## Looking for the right longitudinal speed of sound among crystals that contain ruthenium

Out of 9 crystals that contain ruthenium, which one has a longitudinal speed of sound of 5.433 km/s, within 0.050 km/s? We calculate longitudinal speed of sound one candidate at a time with PET-OMAD-S in UPET.

Earlier calculations give us the volume per atom for each candidate, listed here:

| candidate | structure | volume per atom (Å³) |
|---|---|---|
| RuWSi2 | Heusler | 13.2 |
| LaRu4As12 | Im-3 | 18.1 |
| PtRu | P4/mmm | 14.1 |
| IrRu | P4/mmm | 13.7 |
| AlGaRu2 | P4/mmm | 13.2 |
| AlAgPtRu | F-43m | 14.6 |
| RuTeSe | Pmn2_1 | 20.3 |
| RuAs2 | Pnnm | 16.6 |
| RuC2 | Pmmn | 9.6 |

For crystals that contain ruthenium, a larger volume per atom has mostly gone with a lower longitudinal speed of sound in earlier results, so that's a useful guide here. The first candidate is AlAgPtRu, which gives 4.695 km/s. This is too low. A crystal with a smaller volume per atom is next. This is RuWSi2, with a volume per atom of 13.2 Å³. It gives 5.554 km/s. Since the result is above the target, we pick IrRu with its larger volume per atom of 13.7 Å³. That gives 6.206 km/s. So IrRu took us further from the target, even though volume per atom said otherwise. Volume per atom is only a rough guide, and the search continues. Since the result is above the target, we pick PtRu with its larger volume per atom of 14.1 Å³. That gives 5.454 km/s. So this is the crystal we were looking for.